**Tuning the elastic constant C12 of AlP (zinc blende) by pressure**

At which pressure does the elastic constant C12 of AlP (zinc blende) equal 90.7 GPa, within 1.0 GPa? The question is answered by PBEsol calculations in Quantum ESPRESSO 7.5. The admissible settings for a run are limited to 0, 1.5, 3 and 6 GPa.

The search begins at 0 GPa, where the result is 66.2 GPa. The value from the first run was too low, and that run already used an extreme setting. So the search can only go one way. 3 GPa comes next and gives 78.9 GPa. Drawing a straight line through the two latest results gives about 5.8 GPa for the target. The run is made at 6 GPa, the nearest available setting, and yields 91.3 GPa. This satisfies the tolerance. In total the search comprised three runs.